Which of 13 crystals of three elements has an effective electron mass of 0.82 mₑ, within 0.03 mₑ? The effective electron mass is calculated with r2SCAN in VASP, one candidate at a time. Known values of minimum direct gap from earlier calculations:

```
candidate  structure  minimum direct gap (eV)
HfSnO4          Pnc2                     3.76
Y3In2N5         Immm                     1.28
Al4As3P        I-42m                     1.81
Li2SnF6        P-31m                     6.31
Si5SnC6         P31m                     2.81
HfGeO4        I4_1/a                     5.06
Rb6Br5Cl        C2/m                     4.94
NaSbO2          C2/c                     1.76
HfSiS4      I4_1/amd                     2.25
K5NaTe3        P-62m                     1.56
Zn3Te2Se        Imm2                     1.59
SnSO3         P2_1/m                     3.30
Cd2TeSe           Cm                     0.93
```

In earlier results for crystals of three elements, minimum direct gap and effective electron mass mostly rise together, a larger minimum direct gap coming with a larger effective electron mass. The next candidate is chosen accordingly.

The first result, for HfSiS4, is 0.37 mₑ.

Too low. Moving to a larger minimum direct gap, the next candidate is HfGeO4 (5.06 eV), which yields 0.78 mₑ.

The value is too low, so Li2SnF6 is tried next for its larger minimum direct gap of 6.31 eV. It gives 0.82 mₑ.

That meets the target of 0.82 mₑ, and the search stops after three runs.